A prescribed minimum direct gap for LiBr (wurtzite) and the pressure required to reach it

The aim is to find the pressure that brings the minimum direct gap of LiBr (wurtzite) to 5.086 eV, within 0.020 eV. This is done by a sequence of calculations with PBEsol in VASP. The settings open to calculation are restricted to 0, 1.5, 3 and 4.5 GPa.

A first calculation is made at 0 GPa, giving 4.822 eV.

The first run was made at the outermost setting available, and the value it gave lies below the target. Only settings on one side therefore remain, and the next run is made at 1.5 GPa, which gives 4.970 eV.

If the last two runs are joined by a straight line, the target is reached at about 2.7 GPa. The nearest setting that can be used is 3 GPa, where the value is 5.091 eV.

This is within the tolerance, and the search ends.